### Target band gap for Mo2TeSeS2 (P3m1): search over biaxial strain in the (0001) plane

At which biaxial strain in the (0001) plane does the band gap of Mo2TeSeS2 (P3m1) reach 1.30 eV, within 0.01 eV? Calculations with PBE0 in PySCF 2.15.1 answer this. Before these calculations, each structure was relaxed with rVV10. Only the settings -0.5, 0, +0.5 and +1 % are available for runs.

At 0 %, the first calculation gives 1.48 eV. The value is too high. With only one run the direction is unknown, so the next run probes +0.5 % and gives 1.39 eV. From a straight line through the last two results, the target lies near +1.00 %. At +1 %, the closest available setting, the result is 1.29 eV. That is close enough to 1.30 eV, and no further runs are made.